**Locating a target volume per atom among crystals of the WC type**

Among 8 crystals of the WC type, the search is for one with a volume per atom of 28.2 Å³ within 0.6 Å³, using HISS calculations in the unnamed code, one candidate at a time.

The table below lists the mean atomic mass, already known, for each candidate.

```
candidate,mean atomic mass (u)
AlAg,67.4
MoP,63.5
TiTe,87.7
MoC,54.0
MoAs,85.4
YTe,108.3
LuTe,151.3
HfTe,153.0
```

In earlier results for crystals of the WC type, the volume per atom is mostly larger where the mean atomic mass is higher. This is used to choose the next candidate.

The search opens with TiTe, which gives 20.4 Å³. Since the result is below the target, the next candidate has a higher mean atomic mass. The choice is LuTe (151.3 u), which gives 27.8 Å³. After two runs, LuTe reaches 27.8 Å³ and so meets the target of 28.2 Å³.